### Screening crystals that contain selenium for a chosen Debye temperature

With GFN1-xTB in tblite, the Debye temperature of 13 crystals that contain selenium is calculated in turn to find one within 10 K of 259 K.

The candidates and their known mean atomic mass are as follows:

```
candidate,mean atomic mass (u)
Zr3HfSe7S (C2),86.42
BeSe (zinc blende),43.99
ZrSe2 (Pca2_1),83.06
Nb2Mo2Se3S3 (Pm),71.08
ZrSe2 (I4_1/amd),83.06
Nb4Se3 (R-3m),86.93
Be4Te3Se (P-4m2),62.23
Be6Te5Se (Cm),64.25
CdPb5Se6 (C2/m),135.19
Be6TeSe5 (Cm),48.04
LiW6Se8 (R-3),116.12
BeSe (rock salt),43.99
Nb2Mo2Se5S (Pm),80.46
```

Among crystals that contain selenium, a higher mean atomic mass mostly goes with lower values of Debye temperature, according to earlier results. The search uses this.

The search starts with Nb4Se3: 204 K. Too low. Moving to a lower mean atomic mass, the next candidate is Nb2Mo2Se3S3 (71.08 u), which yields 311 K. Linear estimate from the last two results: a mean atomic mass of about 78.78 u. Next is Nb2Mo2Se5S, nearest at 80.46 u, giving 293 K. This is more than the target, which points toward a higher mean atomic mass. ZrSe2 (Pca2_1), with 83.06 u, gives 262 K. That meets the target of 259 K, and the search stops after four runs.